Volume per atom of Ti2TeSe2S (P3m1) as a function of pressure

At which pressure does the volume per atom of Ti2TeSe2S (P3m1) equal 18.668 Å³, within 0.100 Å³? LDA calculations in SIESTA 5.4.2 are used to answer this. Runs are available at 0, 2, 4 and 8 GPa and at no intermediate or further settings.

At 0 GPa, the first calculation gives 20.871 Å³.

So far the result is too high. From physics, pressure lowers the volume per atom. Accordingly, 4 GPa was run next, and it gave 19.579 Å³.

A straight line through the last two runs reaches the target at about 6.8 GPa. The nearest available setting is 8 GPa, which gives 18.704 Å³.

The result is within the tolerance, which ends the search. In total, three runs were needed.